Selection of a crystal by Fermi velocity from crystals that contain manganese

Calculations with PW91 in SIESTA 5.4.2 are made for one candidate at a time, to find which of 13 crystals that contain manganese has a Fermi velocity of 3.808 ×10⁵ m/s within 0.070 ×10⁵ m/s. Structures relaxed previously with PBE were used for these calculations. The mean atomic mass of each candidate is already known and is listed below.

| candidate | structure | mean atomic mass (u) |
|---|---|---|
| TiMnCo2 | Heusler | 55.17 |
| MnInNi2 | Heusler | 71.79 |
| MnFeNi2 | Pmmm | 57.04 |
| MnAlNiSn | F-43m | 64.83 |
| MnGaNiSn | F-43m | 75.52 |
| MnCoNi2 | Pmmm | 57.81 |
| Mn2NiAg | P4/mmm | 69.11 |
| MnFeCo2 | P4/mmm | 57.16 |
| Mn2CoPd | P4/mmm | 68.81 |
| MnFePt2 | Pmmm | 125.24 |
| MnMoN2 | P-6m2 | 44.73 |
| MnFeNiPd | Pmmm | 68.97 |
| MnNiGeSn | F-43m | 76.24 |

Earlier results for crystals that contain manganese indicate that a higher mean atomic mass mostly comes with a higher Fermi velocity, and the candidates are chosen with this in mind. A Fermi velocity of 2.976 ×10⁵ m/s is obtained for the first candidate, MnFeCo2. The value lies below the target. The next candidate, MnNiGeSn, has a higher mean atomic mass (76.24 u) and yields 3.643 ×10⁵ m/s. The result falls short of the target, and a candidate with a higher mean atomic mass is therefore chosen, namely MnFePt2 (125.24 u). It yields 3.864 ×10⁵ m/s. This crystal is therefore the one sought, and the search is ended.